### Finding the pressure that gives Cr2FeS4 (spinel) a chosen maximum atomic spin moment

The question here is at which pressure the maximum atomic spin moment of Cr2FeS4 (spinel) reaches 2.78 μB, within 0.02 μB. We answer it with PBE calculations in Quantum ESPRESSO 7.5. The list of possible settings is short: 0, 2.5, 5 and 10 GPa. Nothing outside that list can be run.

Starting at 0 GPa, we get 2.97 μB.

Starting at the edge of the available settings gave a value above what we want. Nothing lies past that edge, so the search can only continue inward, with 2.5 GPa. That run gives 2.88 μB.

A straight line through the last two runs reaches the target at about 5.3 GPa. The nearest setting we can use is 5 GPa, and it gives 2.79 μB.

Close enough, so no further runs are needed.

To keep track, this is the full list of runs, in the order they were done.

| pressure (GPa) | max. spin moment of an atom (μB) |
|---|---|
| 0 | 2.97 |
| 2.5 | 2.88 |
| 5 | 2.79 |